## Tuning the minimum direct gap of Zn2SiGeN4 (P2_1) by shear strain between [001] and [010]

For Zn2SiGeN4 (P2_1), the question was at which shear strain between [001] and [010] its minimum direct gap would equal 3.027 eV, to within 0.008 eV. Runs with r2SCAN in VASP were made to answer it. Runs were possible at 0, +2.25, +4.5 and +6.75 % and at no intermediate or further settings.

At 0 %, the first run gave 3.178 eV. Since the first run was at the limit of the range and gave too high a value, every remaining candidate lay on one side of it. The following run used +4.5 % and returned 3.101 eV. The change had been in the right direction but too small, so +6.75 % was tried next and gave 3.024 eV. The result lay within the tolerance of the target, so the search for 3.027 eV was complete after three runs. According to an interpolation between the runs, exactly 3.027 eV corresponded to about +6.66 %.